# Crystals of three elements: screening by volume per atom

Search among 11 crystals of three elements for one with a volume per atom of 10.53 Å³, with a tolerance of 0.50 Å³. The volume per atom of each candidate is calculated in turn, with CHGNet 0.3.0 in the chgnet package.

For guidance, the table gives the known mean atomic mass of every candidate.

```
candidate          mean atomic mass (u)
Co3Ni3Pt2 (P-4m2)                 92.88
TiV3O8 (C2/m)                     27.39
Al4Ni3Ag (Cmmm)                   48.98
ZnSiN2 (R3m)                      30.37
HfTiO4 (Pc)                       48.39
GdVO4 (I4_1/amd)                  45.36
LiMnO2 (R3m)                      23.47
LaNbO4 (C2/c)                     49.30
Fe2Ni5Pt (Cmmm)                   75.03
Zn3HgS4 (P-4m2)                   65.62
Ba3PbO (Pm-3m)                   127.04
```

Within crystals of three elements, earlier results mostly pair a higher mean atomic mass with a larger volume per atom. The selection follows this.

Starting with Fe2Ni5Pt, the result is 11.60 Å³.

The result lies above the target, so the search moves to a lower mean atomic mass. Zn3HgS4, at 65.62 u, gives 21.81 Å³.

Zn3HgS4 moves the value away from the target, contrary to the rule of thumb. The mean atomic mass alone does not decide the outcome, so the search continues. With the value too high, LiMnO2 comes next for its lower mean atomic mass of 23.47 u, and it gives 9.89 Å³.

A linear estimate from the last two results places the target near a mean atomic mass of 25.73 u. The closest remaining candidate is TiV3O8 (27.39 u), which gives 10.41 Å³.

That matches the target within tolerance, and the search ends with this crystal.